# Search over biaxial strain in the (0001) plane for a target mean nearest-neighbour distance of AlGaIn2O4 (P-31m)

The mean nearest-neighbour distance of AlGaIn2O4 (P-31m) should reach 2.0426 Å within 0.0006 Å. The biaxial strain in the (0001) plane is varied to find the point. Method: PBE, program: VASP. Calculations can be done for -1.5, -1, -0.5 and 0 % and for no other settings.

Run 1, at 0 %: 2.0470 Å. The value so far is too high. It is known that stretching a crystal usually moves its atoms apart. So the next setting is -1 %. It gives 2.0387 Å. The last two points on a straight line give about -0.53 % for the target. The run goes to -0.5 %, the nearest option, and gives 2.0428 Å. This is within the tolerance. The search ends here.